We ask at which biaxial strain in the (0001) plane the mean nearest-neighbour distance of MoP (WC type) reaches 2.485 Å, within 0.001 Å. We answer this with PBE calculations in CP2K. Calculations are available only at -1.2, 0, +1.2 and +2.4 %.

We begin with 0 %, which gives 2.465 Å. The result to date is too low. The next step follows from the fact that stretching a crystal usually moves its atoms apart. Setting +1.2 % gives 2.475 Å. A linear estimate from the last two runs points to about +2.4 %. We run the closest available setting, +2.4 %. This yields 2.485 Å. This agrees with the target within the tolerance, and the search ends.

All runs are listed below in the order in which they were made.

```
strain (%)	mean nearest-neighbour distance (Å)
0	2.465
1.2	2.475
2.4	2.485
```